### Crystals that contain indium selected by their minimum direct gap

One by one, 16 crystals that contain indium are calculated with PBEsol+D3(BJ) in SIESTA, with the goal of finding a minimum direct gap of 1.084 eV within 0.080 eV. Earlier calculations give the volume per atom of each candidate, as listed in the following table.

```
candidate    structure  volume per atom (Å³)
GaInS2             R3m                22.498
Cs2InBiF6        Fm-3m                21.752
GaInSe2            R3m                25.560
InAlN2            P3m1                12.801
Zn2Al3InO8          Cm                10.397
Al2InN3          I-4m2                11.872
AlIn4SbAs5P         Cm                26.750
Ca2In2O5          Ima2                13.913
GaIn3P4            R3m                23.790
In4TeSe2S           Pm                29.075
AlInP2           P-4m2                22.532
In2SeS              Cm                26.485
InTe               R3m                33.426
In5As2P3         I-4m2                26.215
AlInO3        P6_3/mmc                10.918
AlIn2P3           P3m1                23.437
```

For crystals that contain indium, earlier results indicate that the minimum direct gap is mostly smaller where the volume per atom is larger. This relation helps in choosing which candidate to try.

1. Starting with GaInSe2, we obtain a minimum direct gap of 0.314 eV.
2. Being below the target, this result leads us to Ca2In2O5, which has a smaller volume per atom of 13.913 Å³. The calculation returns 1.102 eV.

That crystal meets the target within the tolerance, so the search concludes here, having taken two runs.